Which of 11 crystals of space group R-3m has a mean nearest-neighbour distance of 2.095 Å, within 0.030 Å? Mean nearest-neighbour distance is calculated for one candidate at a time with PBEsol in the unnamed plane-wave code. Known values of mean atomic mass for all candidates:

| candidate | mean atomic mass (u) |
|---|---|
| Fe6CoPt | 74 |
| FePt | 125 |
| Cd3HgSe4 | 107 |
| Y4InN5 | 54 |
| GaInN2 | 53 |
| TiAl | 37 |
| CsCd4As3 | 101 |
| NaCrS2 | 35 |
| Li4NbZn3O8 | 28 |
| MgZnO2 | 30 |
| ZnSnO2 | 54 |

In earlier results for crystals of space group R-3m, mean atomic mass and mean nearest-neighbour distance mostly rise together: a higher mean atomic mass means a larger mean nearest-neighbour distance. This informs which candidate is tried.

1. The search starts with CsCd4As3, which gives 2.788 Å.
2. The value is too high. Li4NbZn3O8, whose mean atomic mass is lower at 28 u, is calculated next and gives 2.030 Å.
3. Linear estimate from the last two results: mean atomic mass ≈ 34 u. Nearest remaining candidate: NaCrS2 (35 u), result 2.505 Å.
4. Fitting a straight line to the last two points gives a mean atomic mass of about 29 u. MgZnO2, at 30 u, is the nearest match left. It yields 2.111 Å.

This is the crystal being searched for, and the search ends.